The goal is a density of 5.7 g/cm³, to within 0.2 g/cm³, among 14 crystals that contain beryllium. Candidates are calculated one after another with r2SCAN in VASP.

The mean atomic mass of each candidate, known beforehand, is listed below.

| candidate | structure | mean atomic mass (u) |
|---|---|---|
| BeTe | zinc blende | 68.3 |
| Ba2Be | I4/mmm | 94.6 |
| BeSe | zinc blende | 44.0 |
| Be3C | I4/mmm | 9.8 |
| ScBe3 | I4/mmm | 18.0 |
| BeS | NiAs type | 20.5 |
| BeTe | Cmmm | 68.3 |
| BeNiAg3 | cubic perovskite | 78.3 |
| Be2Sn | antifluorite | 45.6 |
| BeCu2SiS4 | I-42m | 36.6 |
| SrBeTe5 | P4/mmm | 104.9 |
| BeSnSb2 | P3m1 | 92.8 |
| MgBe3S4 | P-43m | 22.4 |
| Cr3Be | Cu3Au type | 41.3 |

Guide for the choice: in earlier results for crystals that contain beryllium, the density was mostly higher where the mean atomic mass was higher.

First run: Ba2Be, giving 3.2 g/cm³. Below the target. Next is SrBeTe5, whose mean atomic mass is higher at 104.9 u, with a result of 5.6 g/cm³. That is the crystal sought. Search complete after two runs.